Sought: the biaxial strain in the (100) plane at which Ba2IrO4 (I4/mmm) has a density of 8.13 g/cm³, within 0.01 g/cm³. Calculations with r2SCAN in the unnamed plane-wave code. Runs are possible only at -0.8, 0, +0.8 and +1.6 %.

First run at 0 % gives 8.21 g/cm³.

The value so far is too high. Since stretching a crystal usually lowers its density, the next setting is +1.6 %, which gives 8.05 g/cm³.

A straight line through the last two results points to about +0.80 %. The nearest setting, +0.8 %, gives 8.13 g/cm³.

That matches 8.13 g/cm³ within tolerance, and the search stops here, after three runs.

All runs, in the order made:

| strain (%) | density (g/cm³) |
|---|---|
| 0 | 8.21 |
| 1.6 | 8.05 |
| 0.8 | 8.13 |